Determination of the biaxial strain in the (111) plane at which ZnO (rock salt) attains a prescribed minimum direct gap

For ZnO (rock salt), the biaxial strain in the (111) plane is sought at which the minimum direct gap amounts to 3.096 eV, with a tolerance of 0.030 eV. Calculations with G0W0@LDA in ABINIT serve to find it. All calculations were performed on structures that had been relaxed with PBE beforehand. The settings open to calculation are restricted to -2, -1, 0, +1 and +2 %.

At 0 %, the first run yields 3.336 eV. The result lies above the target, and one run does not indicate the direction of change. A second run is therefore made at -1 %, giving 3.413 eV.

If the last two runs are joined by a straight line, the target is reached at about +3.1 %. The nearest setting that can be used is +2 %, where the value is 2.885 eV. A straight line drawn through the last two points meets the target at about +0.8 %. The next run is carried out at the nearest available setting, +1 %, with the result 3.114 eV. The tolerance is thereby met, and no further runs are needed.